# Reaching a chosen lattice parameter a in TaNb2VO10 (Pm) by adjusting the pressure

The target is a lattice parameter a of 3.8599 Å (within 0.0050 Å) for TaNb2VO10 (Pm). Calculations with PET-MAD-S 1.6 in UPET locate the required pressure. Runs are available at 0, 4, 8 and 12 GPa and at no intermediate values.

At 0 GPa, the initial calculation yields 3.9608 Å. The value so far is too high. Since pressure usually shortens the lattice parameters, the next run uses 4 GPa and gives 3.9119 Å.

A straight line through the last two runs reaches the target near 8.3 GPa. The nearest available setting, 8 GPa, gives 3.8764 Å. The last step went the right way but not far enough, so 12 GPa is next. It gives 3.8494 Å. Although the target of 3.8599 Å falls between the results for 8 GPa and 12 GPa, neither neighbouring setting is within the tolerance. The nearest result, 3.8494 Å, comes from 12 GPa. Interpolating linearly gives an estimate of about 10.4 GPa.